The target is an elastic constant C44 of 39.5 GPa, within 3.0 GPa. There are 11 crystals that contain gallium to choose from. Each is calculated in turn with PET-OMAD-S in UPET 0.3.1.

Earlier calculations report the volume per atom for all candidates. The values are collected in the following table.

| candidate | volume per atom (Å³) |
|---|---|
| La6MgGa (P4/mmm) | 30.125 |
| GaAgTeSe (P4/mmm) | 21.986 |
| GaF3 (R-3c) | 11.841 |
| Ga3InB2P6 (P-4m2) | 17.624 |
| ScGaInN3 (P3m1) | 11.040 |
| Ga2In4As3P3 (P3m1) | 24.995 |
| GaPt6Bi (P4/mmm) | 15.971 |
| GaRh (CsCl type) | 13.335 |
| GaInAsN (P3m1) | 18.651 |
| Al2GaIn2As5 (R3m) | 24.959 |
| AlGaIn2Sb4 (P3m1) | 31.627 |

Earlier results for crystals that contain gallium show a trend. Those with a larger volume per atom mostly have a lower elastic constant C44. We use this to guide the choice.

GaF3 is the first candidate. It gives 62.5 GPa. The value exceeds the target. Ga3InB2P6, whose volume per atom is larger at 17.624 Å³, is calculated next. It gives 61.2 GPa. Too high. A crystal with a larger volume per atom is next. GaAgTeSe has 21.986 Å³ and gives 18.2 GPa. Joining the last two results by a straight line points to a volume per atom near 19.825 Å³. GaInAsN is nearest among those left, with 18.651 Å³, and gives 20.8 GPa. The search is complete, and it found nothing. Following the search rule, the wanted crystal should have a volume per atom from 17.624 Å³ to 18.651 Å³. Not one of the untried candidates lies in this span. Over four runs, the closest value was 20.8 GPa, for GaInAsN.